Among 12 crystals that contain tantalum, we look for a formation energy of -0.613 eV/atom, to within 0.090 eV/atom, running PBEsol in the unnamed plane-wave code for one candidate after another. Known values of the mean nearest-neighbour distance, from earlier calculations, for each candidate:

```
candidate   structure  mean nearest-neighbour distance (Å)
Ta2ZnCdO7        Imma                                2.018
Ta3NbO8            Cm                                1.956
Ta3CN2             Cm                                2.218
HfTaC2         P4/mmm                                2.254
HfTi2TaO8          Pm                                1.975
TaWMoAs3           R3                                2.554
TaVS5            P2/m                                2.290
LaTaSiGeO8      I-4m2                                1.788
Ta2NbC3           R32                                2.251
Ta2VRu2N5       P-6m2                                2.093
ZrTaW2Si8        C222                                2.529
TaNbN            P3m1                                2.152
```

Guiding the choice is a trend from earlier results for crystals that contain tantalum: those with a larger mean nearest-neighbour distance mostly have a higher formation energy. Starting with HfTaC2 gives -0.864 eV/atom. Since the result falls short of the target, TaVS5 follows, with a larger mean nearest-neighbour distance of 2.290 Å, and yields -0.567 eV/atom. That matches the target of -0.613 eV/atom, so this is the crystal the search was looking for. Total: two runs.